Calculations with PBE in CP2K 2026.2 locate the share of Ge replaced by Si at which the volume per atom of ZrGe3O8 (P2/m) comes to 9.67 Å³, accepting a deviation of 0.07 Å³. We compute this quantity only at 0, 33.3, 66.7 and 100 %.

The search begins at 33.3 %, which yields 10.20 Å³.

A second run at 66.7 % gives 9.71 Å³. It is needed because the first value is too high and one run does not show which way to move.

This result lies within the tolerance, and the search ends.